This problem asks for the share of Se replaced by S that brings the band gap of Sb2Se3 (Pnma) to 1.02 eV, within 0.02 eV. Each run is an r2SCAN+D3(BJ) calculation in VASP 6.6.1. The geometries used here come from a relaxation carried out beforehand with PBE+D3(BJ). Calculations can be carried out only at the following settings: 16.7, 58.3, 91.7 and 100 %.

The search begins at 58.3 %, where the result is 1.10 eV. The value is too high, and with only one run the direction is undetermined. The second run, at 16.7 %, gives 1.02 eV. This is within the tolerance, and the search ends here.